Which of the crystals that contain sulfur has the minimum direct gap we are after?

In this exercise, we search 10 crystals that contain sulfur for one with a minimum direct gap of 1.794 eV, to within 0.080 eV. Each candidate is calculated separately with SCAN0 in VASP. Before these calculations, all structures were relaxed with HSE06.

For every candidate, the mean atomic mass is known in advance. Here are the values:

| candidate | structure | mean atomic mass (u) |
|---|---|---|
| AgGaS2 | I-42d | 60 |
| KGaS2 | I-42d | 43 |
| NaGaS2 | I-42d | 39 |
| GaCd2CuS4 | I-42m | 61 |
| ZrSnS4 | P-4m2 | 56 |
| In2S3 | R-3c | 65 |
| AlGaTeS2 | Pmm2 | 58 |
| GaAuS2 | I-42d | 83 |
| Ag2GeS3 | Cmc2_1 | 64 |
| GaCuS2 | I-42d | 49 |

For crystals that contain sulfur, a higher mean atomic mass mostly goes with a smaller minimum direct gap, according to earlier results. This helps us decide which candidate to try. For GaCuS2, our first candidate, the calculation gives 3.075 eV. The result is above the target. We therefore pick a crystal with a higher mean atomic mass, In2S3 (65 u), and get 2.673 eV. We need a lower result, which points to a higher mean atomic mass. GaAuS2, with 83 u, gives 1.804 eV. This lies within the tolerance of the target, so we have found our crystal.